For Mg2Sn (Fm-3m), the pressure is sought that brings the minimum direct gap to 1.99 eV, within 0.04 eV, using r2SCAN calculations in the unnamed plane-wave code. The accessible settings are limited to -1, 0, 0.9, 2.1, 4.5, 9 and 22.5 GPa.

The first run, at 22.5 GPa, gives 2.78 eV. The opening run, at an extreme setting, gave too high a value. That leaves settings on a single side. Next is 9 GPa, with a result of 2.67 eV. Still short of the target after a step in the right direction. Going on to 4.5 GPa gives 2.40 eV. A straight line through the two latest results meets the target near -2.33 GPa, so the next run uses -1 GPa and gives 1.87 eV. By a linear estimate the target lies at about 0.25 GPa. The run at 0 GPa, the nearest setting, gives 2.01 eV. That result meets the target of 1.99 eV within the tolerance. The search stops after five runs.